Finding the share of Si replaced by Sn that gives Si3Ge7 (Imm2) the right maximum zone-centre vibration frequency

The aim here is to find the share of Si replaced by Sn at which the maximum zone-centre vibration frequency of Si3Ge7 (Imm2) reaches 369 cm⁻¹, within 10 cm⁻¹. Calculations with PET-OMat-S in UPET provide the answer. Runs are available at 0, 33.3, 66.7 and 100 % and at no other settings.

At 0 %, the opening run comes out at 453 cm⁻¹. The search began at the edge of the range, where the result turned out too high. That narrowed the options to settings on one side only, and the following run, with 66.7 %, gives 341 cm⁻¹.

The target lies between the results at 0 % and 66.7 %, so the next run is made at 33.3 %, which falls between the two. It gives 369 cm⁻¹. That is within the tolerance, so the search ends there, after three runs.